In this example we search among 9 crystals of three elements. The goal is a mean nearest-neighbour distance of 2.8603 Å, within 0.0100 Å. We run PBEsol calculations in VASP, one candidate after another.

We already know the mean atomic mass of each candidate. They are shown in the table below.

| candidate | mean atomic mass (u) |
|---|---|
| NiCu2Ag (I4/mmm) | 73.4 |
| Hf5GaSn3 (P6_3/mcm) | 146.5 |
| LaGdPd4 (F-43m) | 120.3 |
| K4I3F (Pm-3m) | 69.5 |
| Ca4P2O (I4/mmm) | 34.0 |
| Ti4Fe3Re (Im-3m) | 68.2 |
| Sr2PtGe3 (P6/mmm) | 98.0 |
| ScTaFe2 (Heusler) | 84.4 |
| MgZnO2 (P4mm) | 30.4 |

Here is a useful pattern from earlier results. Among crystals of three elements, the mean nearest-neighbour distance is mostly larger when the mean atomic mass is higher. This guides the search.

1. First we calculate MgZnO2. The result is 2.1100 Å.
2. This falls short of the target. Next we look for a higher mean atomic mass. We take LaGdPd4, whose mean atomic mass is 120.3 u. It yields 2.8637 Å.

So this crystal matches the target of 2.8603 Å. We can stop the search now.